Calculations with PBE in SIESTA search 15 films with (11-20) faces that contain oxygen for an electron affinity of 3.7 eV, within 0.2 eV. One candidate is calculated at a time. The geometries come from an earlier relaxation with PBEsol. Earlier calculations give the band gap of each candidate. The table below lists them.

```
candidate	crystal structure	film	band gap (eV)
La3YO6(11-20)	P3m1	5.8 Å	3.03
NaNbO3(11-20)	R3c	8.2 Å	2.75
CdAs2O6(11-20)	P-31m	9.8 Å	1.53
SrMoSnO6(11-20)	P312	5.3 Å	1.57
CuScO2(11-20)	P6_3/mmc	4.8 Å	2.12
Li2NbBiO6(11-20)	R-3	7.8 Å	0.98
LiNbO2(11-20)	P6_3/mmc	7.2 Å	0.46
MgHgO2(11-20)	P3m1	10.1 Å	0.64
MgAlInO4(11-20)	R3m	8.2 Å	1.92
HfZnO3(11-20)	R3c	7.9 Å	3.07
AlInCdO4(11-20)	R3m	6.6 Å	1.38
LaYO3(11-20)	P-3m1	5.7 Å	2.77
ScAlO3(11-20)	R3c	7.6 Å	3.74
AlGaO3(11-20)	R-3	4.9 Å	2.11
AlInO3(11-20)	R3c	5.2 Å	1.68
```

Earlier results for films with (11-20) faces that contain oxygen suggest a rule. A larger band gap mostly comes with a smaller electron affinity. Candidates were chosen with this in mind. The search begins with MgHgO2(11-20), which gives 5.3 eV. This exceeds the target. SrMoSnO6(11-20) is chosen next, since its band gap of 1.57 eV is larger. The result is 5.4 eV. Contrary to the rule of thumb, SrMoSnO6(11-20) gives a result further from the target. The band gap does not account for everything. The search continues. Since the value is too high, we move to a larger band gap. The candidate is NaNbO3(11-20) (2.75 eV), which gives 3.8 eV. The crystal meets the condition. The search took three runs.